For LaP (CsCl type), the isotropic strain is sought at which the pressure equals 10.4 GPa within 0.8 GPa. The search uses r2SCAN as implemented in the unnamed code. It should be borne in mind that the workflow permits runs at -3.52, +1.42, +2.59 and +2.92 % alone.

Run one is made at +1.42 % and gives −3.0 GPa. It is known that compressing the lattice raises the pressure. With the present value too low, the search therefore moves to −3.52 %, which returns 10.3 GPa. With this the target of 10.4 GPa is met to within tolerance, and no further runs are needed.